Matching a set transverse speed of sound within crystals of four elements

Target: a transverse speed of sound of 3.3 km/s, give or take 0.1 km/s. Candidates: 16 crystals of four elements. Method: MACE-MPA-0 in MACE 0.3.16, one crystal per run.

Each candidate with its mean atomic mass, which we already have:

| candidate | structure | mean atomic mass (u) |
|---|---|---|
| MgZnAl4O8 | F-43m | 23 |
| Be2GeSnSb4 | I-4 | 87 |
| Al3GaIn2N6 | Cm | 39 |
| KLaRu2O6 | Amm2 | 48 |
| YScIn2N4 | Imma | 52 |
| Zr4Zn3SnO12 | Im-3 | 44 |
| Ta3Nb3CN5 | Cm | 75 |
| NiPtSiGe | Pmc2_1 | 89 |
| ZrHfCoP | Pm | 90 |
| TiTa2SiC2 | I4mm | 77 |
| ScAl2InO6 | P-3m1 | 31 |
| AlGa2In3P6 | Cm | 58 |
| LuSc3AlN5 | R3m | 41 |
| Hf2InCuO6 | R3 | 63 |
| NiPd4Pt3Si8 | Pm | 81 |
| Na3AsH6O7 | R3 | 15 |

In earlier results for crystals of four elements, mean atomic mass and transverse speed of sound mostly move in opposite directions: a higher mean atomic mass, a lower transverse speed of sound. That tells us where to look.

1. We start with AlGa2In3P6, which gives 3.0 km/s.
2. Too low. So next a crystal with a lower mean atomic mass: KLaRu2O6, whose mean atomic mass is 48 u. It gives 3.1 km/s.
3. The last two results, on a straight line, point to a mean atomic mass of about 28 u. ScAl2InO6 is closest with 31 u and gives 4.5 km/s.
4. On a straight line through the last two points, the target needs a mean atomic mass of roughly 46 u. Nearest among those left: Zr4Zn3SnO12, at 44 u. It gives 3.3 km/s.

That matches the target of 3.3 km/s, so this crystal is the one, found after four runs.